Calculations with r2SCAN in VASP 6.6.1 are run on one candidate at a time to find which of 12 crystals of three elements has a volume per atom of 24.062 Å³, within 0.500 Å³. Each candidate's mean atomic mass was already known, and these values are collected below.

```json
[
  {"candidate": "KIn6Ag4 (P-6m2)", "mean atomic mass (u)": 105},
  {"candidate": "Ga2CdSe4 (I-4)", "mean atomic mass (u)": 81},
  {"candidate": "Ir3WO8 (Immm)", "mean atomic mass (u)": 74},
  {"candidate": "ScSbO3 (R3m)", "mean atomic mass (u)": 43},
  {"candidate": "NbMoN2 (Pmma)", "mean atomic mass (u)": 54},
  {"candidate": "Al2BAs3 (P3m1)", "mean atomic mass (u)": 48},
  {"candidate": "Cu2SnSb (Cmmm)", "mean atomic mass (u)": 92},
  {"candidate": "GeCO4 (I-4)", "mean atomic mass (u)": 25},
  {"candidate": "Ga3As2N (I-4m2)", "mean atomic mass (u)": 62},
  {"candidate": "ZnGe2O3 (C2/m)", "mean atomic mass (u)": 43},
  {"candidate": "IrMoSi (half-Heusler)", "mean atomic mass (u)": 105},
  {"candidate": "TiFe2Sn (Heusler)", "mean atomic mass (u)": 70}
]
```

In earlier results for crystals of three elements, a larger volume per atom mostly appears together with a higher mean atomic mass, and the search used this relation to decide which candidates to calculate.

1. The search begins with ScSbO3, and the calculation gives 14.857 Å³.
2. That result is too low, so the next candidate is a crystal with a higher mean atomic mass: Cu2SnSb, whose mean atomic mass is 92 u. It gives 18.822 Å³.
3. Since the value lies below the target, the search moves to a higher mean atomic mass and takes KIn6Ag4 (105 u), which yields 23.915 Å³.

This crystal is therefore the one the search was looking for, found after three runs.